The shear strain between [010] and [100] required for the mean nearest-neighbour distance of Zr2V2ReW (C2/m) to reach 2.7206 Å, within a tolerance of 0.0010 Å, is located by a series of PBEsol runs in the unnamed plane-wave code. Only the settings 0, +1.5, +3 and +4.5 % were accessible to the calculations.

The search is started at 0 %, where 2.7471 Å is obtained.

The value from the first run at an extreme setting was found to be too high, which left settings on one side only. +3 % was taken next and gave 2.7310 Å.

The target is estimated at roughly +4.9 % by a straight line through the last two points. The calculation is performed at the nearest available setting, +4.5 %, giving 2.7203 Å.

The target of 2.7206 Å is thus met within the tolerance, and no further runs were required.